We sought the crystal among 10 crystals that contain nitrogen whose effective electron mass is 0.11 mₑ, within 0.01 mₑ. The effective electron mass was calculated for one candidate at a time with PBE+D3 in SIESTA 5.4.2. Before these calculations, the structures were relaxed with PBE, which is a different method.

The band gap of each candidate is known from earlier calculations and is listed below.

| candidate | structure | band gap (eV) |
|---|---|---|
| Si3Ge3N8 | Cc | 3.143 |
| AlCuNCl | P3m1 | 2.032 |
| Mg2SiSnN4 | I-4 | 2.135 |
| Si4GeSnN8 | Pm | 2.833 |
| Al3GaIn2N6 | Cm | 1.540 |
| Al2Ga3InN6 | P-4m2 | 1.490 |
| AlGa2In2N5 | C222 | 0.778 |
| AlGa2In2N5 | C222_1 | 0.775 |
| ZnAl6SiN8 | Pm | 3.548 |
| Si2Ge3SnN8 | Pm | 2.006 |

The search is guided by a trend seen in earlier results for crystals that contain nitrogen. In these, a larger band gap is mostly accompanied by a larger effective electron mass.

Mg2SiSnN4 was calculated first and gave an effective electron mass of 0.25 mₑ. The value was too high. The next candidate, AlGa2In2N5 (C222), has a smaller band gap of 0.778 eV, and it gave 0.11 mₑ. It is therefore the crystal that was looked for. The search required two runs.